At which biaxial strain in the (110) plane does the band gap of Ba2TaInO6 (P4/mmm) reach 2.266 eV, within 0.008 eV? Calculations with HSE06@PBE in GPAW answer this. Structure relaxation was done separately, with PBEsol. Each run must use one of the following settings: -1.5, -1, -0.5 and 0 %.

The first run, at 0 %, gives 2.290 eV. The first run was made at an end of the range, and its value exceeds the target. This leaves settings on one side only, and -0.5 %, run next, gives 2.252 eV. The results for -0.5 % and 0 % bracket 2.266 eV, and no setting lies between them. Both miss the tolerance. -0.5 % is the closer, at 2.252 eV. A straight line through the two results crosses the target at about -0.32 %.